**Target mean nearest-neighbour distance for Si3Ge (P2/m): a scan over biaxial strain in the (100) plane**

The aim is to find the biaxial strain in the (100) plane at which the mean nearest-neighbour distance of Si3Ge (P2/m) reaches 2.359 Å, within 0.002 Å. Calculations with r2SCAN in GPAW answer this. Calculations could be carried out at -2.4, -1.6, -0.8 and 0 % and at no other settings.

We begin at 0 %. The result is 2.367 Å. The result so far is too high. It is known that stretching a crystal usually moves its atoms apart. The next run therefore uses -1.6 %. It gives 2.349 Å. A linear estimate from the last two points puts the target near -0.71 %. We run at -0.8 %, the closest setting available. The result is 2.360 Å. The tolerance is met, and the search stops after three runs.